Target lattice parameter b of FeB (Cmcm) reached through the share of Fe replaced by Cr

The share of Fe replaced by Cr at which the lattice parameter b of FeB (Cmcm) reaches 7.531 Å, within 0.007 Å, is sought by calculations with PET-OMat-S in UPET 0.3.1. No settings other than 0, 8.33, 12.5 and 25 % were considered in the runs.

At 12.5 %, the first run yields 7.558 Å.

With the value too high and only one run available, the direction is unknown. A second run is therefore made at 25 %, giving 7.622 Å.

A straight line through the last two runs reaches the target at about 7.2 %. The nearest available setting, 8.33 %, gives 7.531 Å.

The target of 7.531 Å is met within the tolerance, and the search is stopped.